Screening crystals of three elements by bulk modulus

Aim: among 12 crystals of three elements, find one with a bulk modulus of 236 GPa, within 7 GPa. Candidates are calculated one by one with BEEF-vdW in VASP 6.6.1.

The table lists the mean nearest-neighbour distance for each candidate, taken from earlier calculations.

```
candidate  structure  mean nearest-neighbour distance (Å)
Y3AlO          Pm-3m                                 2.56
Y3InO          Pm-3m                                 2.60
Mg3ZnSi2       Pn-3m                                 2.71
Ti4C3N         Pm-3m                                 2.16
Y3Al4Ni        Im-3m                                 3.02
TiCr3N4        Pm-3m                                 2.10
Pt2SeS        P4/mmm                                 2.61
Y3GaO          Pm-3m                                 2.55
MgZn7Si4       P-43m                                 2.58
Pt4SeS3        Pm-3m                                 2.58
Zn3GaN4        P-43m                                 1.97
Pt4Se3S        Pm-3m                                 2.64
```

In earlier results for crystals of three elements, the bulk modulus was mostly lower where the mean nearest-neighbour distance was larger. This rule, limited to crystals of three elements, informs the selection. First candidate: Pt4Se3S. It gives 119 GPa. Since the value is too low, TiCr3N4 is chosen for its smaller mean nearest-neighbour distance of 2.10 Å. Its result is 233 GPa. The crystal matches the target of 236 GPa, so no further crystals need checking.